Calculations with PBEsol in the unnamed code are performed on one candidate at a time to find which of 11 crystals of space group I-42m has an elastic constant C33 of 70.37 GPa, within 3.00 GPa.

Values of the mean nearest-neighbour distance are available from earlier calculations for all candidates and are collected in the table below.

```
candidate,mean nearest-neighbour distance (Å)
Zn2AlAgTe4,2.64
Be2GaCuS4,2.16
Mn2AlAgO4,1.91
CdAg2SiSe4,2.42
Zn2AlAgS4,2.31
GaCd2AgS4,2.37
Zn2AlAgSe4,2.44
MgCd2HgS4,2.48
Zn2AlAgO4,1.89
LiAlCd2Se4,2.47
Mg2GaAgSe4,2.48
```

In earlier results for crystals of space group I-42m, crystals with a larger mean nearest-neighbour distance were mostly found to have a lower elastic constant C33, and this was taken into account in choosing the next candidate.

1. Calculation of Mn2AlAgO4 as the first candidate yields 127.66 GPa.
2. This result is too high, so a crystal with a larger mean nearest-neighbour distance is taken next: Zn2AlAgS4, with a mean nearest-neighbour distance of 2.31 Å. It gives 99.55 GPa.
3. To lower the result, a crystal with a larger mean nearest-neighbour distance is selected: MgCd2HgS4 (2.48 Å). Its calculation yields 73.65 GPa.
4. The value is too high, and Zn2AlAgTe4, having a larger mean nearest-neighbour distance of 2.64 Å, is therefore examined. It gives 67.46 GPa.

This crystal is therefore the one that was sought, and the search was concluded after four runs.